Finding the biaxial strain in the (001) plane that gives Al2Ga2SiO8 (Cm) a chosen mean nearest-neighbour distance

I want to find the biaxial strain in the (001) plane at which Al2Ga2SiO8 (Cm) has a mean nearest-neighbour distance of 1.8083 Å, within 0.0005 Å. For this I use MACE-MPA-0+D3(BJ) in MACE 0.3.16. The runs I have available cover -0.75, 0, +0.75 and +1.5 % and nothing in between.

At 0 % I obtain 1.8015 Å.

The current result is too low. I use the fact that stretching a crystal usually moves its atoms apart, so +0.75 % is the natural next step. It gives 1.8047 Å.

From a straight line through the two latest points I estimate about +1.59 %. So I run at +1.5 %, the nearest setting available, and find 1.8081 Å.

This is near enough to 1.8083 Å, and the search is finished.